The aim is to find, among 15 crystals that contain indium, one with a band gap of 1.20 eV to within 0.10 eV. Each candidate was calculated in turn with LDA in GPAW. The geometries used here come from an earlier relaxation with HSE06. For all candidates the mean atomic mass is already available:

```
candidate            mean atomic mass (u)
InCu2BS4 (I-4)                         48
In2CdSiO6 (R-3)                        47
YIn3O6 (R3)                            53
Na2InH4IO4 (P4/nmm)                    30
ScIn2Cu3O6 (C2/m)                      47
YInO3 (R3c)                            50
CuInS2 (R-3m)                          61
AlInAs2 (P3m1)                         73
In2S3 (R-3c)                           65
In2Ag2TeSe3 (C2)                      101
InCuO2 (R-3m)                          53
AgInTe2 (I-42d)                       119
Y3InO6 (R3)                            48
InCdSbSe (R3m)                        107
InP (wurtzite)                         73
```

Among earlier results for crystals that contain indium, those with a higher mean atomic mass mostly have a smaller band gap, which guides the choice here. For In2S3, the first candidate, the band gap is 0.24 eV. Below the target, hence a lower mean atomic mass: In2CdSiO6, with 47 u, gives 1.21 eV. This crystal matches the target of 1.20 eV, and the search stops.